I look for the strain along [001] under uniaxial stress that gives MgO (P4_2/mnm) a mean nearest-neighbour distance of 1.959 Å, within 0.001 Å. Method: SevenNet-l3i5+D3(BJ), run in SevenNet. The available settings are -2, -1, 0, +1 and +2 %, and nothing in between.

The first run, at 0 %, gives 1.957 Å. The value so far is too low. Since stretching a crystal usually moves its atoms apart, I moved to +1 %, which gave 1.960 Å.

This is close enough to 1.959 Å. The search ends after two runs. An interpolation between runs puts 1.959 Å at about +0.67 %.